We have 15 crystals that contain aluminium. We want one with a bulk modulus of 159.8 GPa, give or take 4.0 GPa. Each candidate is calculated in turn, using PET-MAD-S 1.6 in UPET. We already know the formation energy of every candidate from earlier calculations. Here they are.

```
candidate             formation energy (eV/atom)
ScAl2In3N6 (P31m)                        -0.8590
AlGaIn2SbAs3 (Pm)                        -0.3514
Zr5Al2C3 (R-3m)                          -0.8416
Al5As4P (I-4m2)                          -0.6351
Al2GaBSb4 (P3m1)                          0.0270
Al2Ga2InAs5 (Cm)                         -0.4905
Al2GaSbN2 (Cm)                           -0.5524
AlB4As5 (R3m)                            -0.0588
Sr2Al3Ge3PbH3 (R3)                       -0.3398
AlGaInN3 (I4mm)                          -0.4185
Al2GaSb2N (Cm)                           -0.2755
Al2Ga2PN3 (Pm)                           -0.8206
Sc2AlGaP4 (P4/mmm)                       -0.8512
AlGa3F12 (Im-3m)                         -3.1241
Al2GaInSb2As2 (Pmm2)                     -0.3394
```

Here a rule from crystals that contain aluminium helps. As the formation energy goes up, the bulk modulus mostly goes down in these crystals. We choose accordingly.

We start with Zr5Al2C3. The result is 128.1 GPa. To bring the value up, the next candidate has a lower formation energy: ScAl2In3N6 (-0.8590 eV/atom). The result is 162.6 GPa. This crystal is the one we were looking for.